## Determination of the share of Si replaced by Ge that sets the electronic permittivity of Si2N2O (Cmc2_1)

At which share of Si replaced by Ge does the electronic permittivity of Si2N2O (Cmc2_1) come to 4.17, to within 0.04? Calculations with PBEsol in the unnamed code are used to find out. Runs are limited to 0, 25, 50, 75 and 100 %.

The first run, at 0 %, gives 3.40. The first run used a setting at one end of the range, and its result was too low. Only settings on one side of it remain, so 50 % is run next. It gives 3.74. The change was in the right direction but too small. A run further on, at 75 %, yields 3.94. Direction correct, step insufficient. The next run at 100 % gives 4.16. This meets the target of 4.17 within the tolerance, and the search stops here.